Reaching a set lattice parameter a in TiNbW2C4 (Pmm2) by changing the pressure

The question is at which pressure the lattice parameter a of TiNbW2C4 (Pmm2) reaches 2.951 Å, within 0.002 Å. We answer it with r2SCAN calculations in GPAW 26.7.0. Any run has to use one of 0, 5, 10 and 15 GPa. Settings in between are not available.

The first calculation is at 15 GPa, and it gives 2.921 Å.

The value so far is too low. Since pressure usually shortens the lattice parameters, the next setting to try is 5 GPa, and it gives 2.952 Å.

That lands within the tolerance around the target 2.951 Å, and we stop.

An interpolation between the runs puts the exact target, 2.951 Å, near 5.32 GPa.